The question is which strain along [001] under uniaxial stress gives ZrHfTi2O8 (Pmm2) a volume per atom of 12.731 Å³, within a tolerance of 0.008 Å³. Each step is a calculation with PBEsol, carried out in the unnamed code. Runs are available at 0, +1.2, +2.4 and +3.6 % and at no other settings.

A first calculation at 0 % yields 12.678 Å³. It is known that stretching a crystal usually gives it more volume. Since the value found so far is too low, the search shifts accordingly to +1.2 %, where the result is 12.735 Å³.

The result sits close enough to the target to count as a hit, and the search finishes after two runs. To reach exactly 12.731 Å³, interpolation between the runs points to about +1.12 %.